**Search over biaxial strain in the (001) plane for a chosen density of LiZrCuS3 (Cmcm)**

Using PET-MAD-S 1.6+D3(BJ) in UPET, I searched for the biaxial strain in the (001) plane at which LiZrCuS3 (Cmcm) has a density of 3.920 g/cm³, to within 0.007 g/cm³. The available runs cover 0, +0.75, +1.5 and +2.25 % and nothing in between.

Starting at 0 %, I obtain 4.016 g/cm³. At this point the value was too high, and it is known that stretching a crystal usually lowers its density. Following that, I tried +1.5 %, which gave 3.916 g/cm³. This result meets the target within the tolerance, and two runs were enough. Between the runs, the interpolated setting for exactly 3.920 g/cm³ is about +1.440 %.